Calculations with LDA in VASP 6.6.1 were made, one candidate at a time, to find which of 13 films with (110) faces that contain silicon had a work function of 4.96 eV within 0.07 eV.

Values of the mean nearest-neighbour distance from earlier calculations are given below for all candidates.

| candidate | crystal structure | film | mean nearest-neighbour distance (Å) |
|---|---|---|---|
| CoNiSiSn(110) | P4mm | 9.1 Å | 2.302 |
| MoSiGe(110) | I4mm | 6.8 Å | 2.553 |
| Co2NiSi6(110) | Immm | 9.2 Å | 2.277 |
| WSiGe(110) | I4mm | 11.6 Å | 2.544 |
| SrSi2(110) | I4_1/amd | 4.6 Å | 2.579 |
| MnCo2Si(110) | Heusler | 3.9 Å | 2.325 |
| TiTaSi4(110) | F222 | 6.2 Å | 2.427 |
| LaMgSi(110) | I4_1md | 4.6 Å | 2.697 |
| Si2Sn(110) | I4_1/amd | 8.7 Å | 2.477 |
| NiPtSi2(110) | P4mm | 4.6 Å | 2.322 |
| FeCoRuSi(110) | F-43m | 4.0 Å | 2.369 |
| WSi2(110) | I4/mmm | 6.8 Å | 2.520 |
| W3Si4Ge2(110) | C2/m | 7.6 Å | 2.522 |

The choice was guided by earlier results for films with (110) faces that contain silicon, in which a larger mean nearest-neighbour distance mostly went with a smaller work function.

1. For W3Si4Ge2(110), the first candidate, the work function came out as 4.54 eV.
2. The result was too low. Next came TiTaSi4(110), with a smaller mean nearest-neighbour distance of 2.427 Å, which gave 4.47 eV.
3. Against the rule of thumb, TiTaSi4(110) took the result further from the target. The mean nearest-neighbour distance was clearly not the only factor, and the search continued. Being too low, the result pointed to a smaller mean nearest-neighbour distance. MnCo2Si(110) (2.325 Å) was calculated next and gave 4.98 eV.

The crystal sought had been found, after three runs.